PBE+D3(BJ) calculations in the unnamed plane-wave code, one candidate at a time, are used to find which of 14 bismuth-doped crystals has a substitution energy of 1.743 eV to within 0.200 eV.

The candidates and their changes in volume per atom, as found in earlier calculations, are as follows.

| candidate | crystal structure | defect | change in volume (%) |
|---|---|---|---|
| TaWSe3S | P3m1 | Bi-doped, cell of 24 atoms | 4.4 |
| GaInTeSe | Cm | Bi-doped, cell of 32 atoms | −0.4 |
| WS2 | P6_3/mmc | Bi-doped, cell of 24 atoms | 3.9 |
| HfTiTe4 | P-3m1 | Bi-doped, cell of 24 atoms | 3.8 |
| NbWO4 | P-6m2 | Bi-doped, +1.5% biaxial strain in the (0001) plane, cell of 24 atoms | 0.2 |
| NbWSeS3 | P3m1 | Bi-doped, cell of 24 atoms | 3.8 |
| Pt4TeSe6S | P3m1 | Bi-doped, cell of 48 atoms | 1.3 |
| Mo2Te3Se | P3m1 | Bi-doped, cell of 24 atoms | 1.2 |
| TaSe2 | P6_3/mmc | Bi-doped, cell of 24 atoms | 4.0 |
| NaAlTe2 | Amm2 | Bi-doped, cell of 36 atoms | 0.6 |
| TaMoSe2S2 | P3m1 | Bi-doped, cell of 24 atoms | 1.4 |
| WMoTe4 | P2_1/m | Bi-doped, cell of 24 atoms | −0.4 |
| W2Mo2Te5Se3 | Pm | Bi-doped, cell of 24 atoms | 0.0 |
| PbI2 | P6_3mc | Bi-doped, cell of 24 atoms | 0.5 |

Earlier results for bismuth-doped crystals show that those with a larger change in volume per atom mostly have a higher substitution energy. This guides the choice of the next candidate. The first candidate is Bi-doped WS2. Its substitution energy comes out as 3.024 eV. Too high, so a crystal with a smaller change in volume per atom is next: Bi-doped TaMoSe2S2 (change in volume per atom 1.4 %). It gives 1.956 eV. From the last two results on a straight line, the target lies at about 0.9 % in change in volume per atom. The run on Bi-doped Mo2Te3Se (1.2 %) gives 1.774 eV. The result is close enough to 1.743 eV, and the search ends with this crystal.